Out of 8 crystals of space group Pmn2_1 that contain sulfur, which one comes to a mean nearest-neighbour distance of 2.6055 Å, within 0.0200 Å? We check the candidates one after another with LDA in SIESTA.

The table below gives the mean atomic mass, which is known for all candidates:

```
candidate  mean atomic mass (u)
MgZn2S3                      42
Cu2ZnSnS4                    55
MgSnTeS                      76
MgPb2S3                      89
BiSbS2I2                    108
In2SeS                       85
Sn2SeS3                      69
Pb2SeS                      131
```

Among crystals of space group Pmn2_1 that contain sulfur, a higher mean atomic mass has mostly gone together with a larger mean nearest-neighbour distance in earlier results. That helps decide which candidate to try.

1. The search begins with MgZn2S3, giving 2.3309 Å.
2. That is too low, so the next pick has a higher mean atomic mass: MgSnTeS, at 76 u. It gives 2.7422 Å.
3. A linear estimate from the last two results points to a mean atomic mass near 65 u. Of those still untested, Sn2SeS3 is closest at 69 u, and it comes out at 2.6079 Å.

This crystal fits the target of 2.6055 Å, and the search ends here.